### The ionisation energy across films with (010) faces and the search for a target value

Among 12 films with (010) faces, we look for an ionisation energy of 5.57 eV, allowing a tolerance of 0.10 eV. The ionisation energy is computed with HSE06 in VASP, one candidate at a time. All structures used here were relaxed beforehand with PBE. The table below lists the band gap of the candidates, as obtained in earlier calculations.

| candidate | crystal structure | film | band gap (eV) |
|---|---|---|---|
| Ba3Zn2As4(010) | C2/m | 9.0 Å | 0.543 |
| HfTiO4(010) | P2/c | 11.2 Å | 4.848 |
| AlBN2(010) | – | 10 Å, Al at the surface | 3.221 |
| Ga3SbP2(010) | Imm2 | 18.2 Å | 1.158 |
| MgMnS2(010) | Cm | 3.6 Å | 2.303 |
| TiO2(010) | Pnma | 9.4 Å | 4.417 |
| SnPbTeS(010) | Cm | 6.6 Å | 0.804 |
| Mg2ZnCdO4(010) | Cm | 6.7 Å | 3.213 |
| SiGeN2O(010) | Cm | 9.0 Å | 3.204 |
| ZrTiO4(010) | P2_12_12 | 10.3 Å | 4.434 |
| SiGe2C3(010) | Cm | 9.6 Å | 0.493 |
| Ge2SnTe3(010) | Cm | 8.6 Å | 1.147 |

The choice of the next candidate follows a tendency seen in earlier results for films with (010) faces, where a larger band gap mostly goes with a higher ionisation energy. A first calculation for SnPbTeS(010) yields 4.71 eV. Because this is too low, the search moves to Ga3SbP2(010), a crystal with a larger band gap of 1.158 eV. Its result is 4.93 eV. A linear estimate from the last two results places the target near a band gap of 2.188 eV. The closest remaining candidate is MgMnS2(010) (2.303 eV), which yields 5.50 eV. The search thus ends with this crystal, which meets the target within the tolerance.